## Finding the biaxial strain in the (111) plane that gives LaAlO3 (cubic perovskite) a target band gap

Using G0W0@PBE in VASP, I searched for the biaxial strain in the (111) plane that gives LaAlO3 (cubic perovskite) a band gap of 4.823 eV, within 0.010 eV. All structures come from an earlier relaxation with PBEsol. Only the settings -2.4, -1.2, 0, +1.2 and +2.4 % can be calculated here.

At 0 %, the first result is 4.771 eV. The result lies below the target, but the direction is not yet clear from one run, so I try +2.4 %. That gives 4.623 eV.

The last two runs, joined by a straight line, point to about -0.8 %. I take -1.2 % as the nearest setting and obtain 4.825 eV. With 4.825 eV at -1.2 %, the search ends after three runs.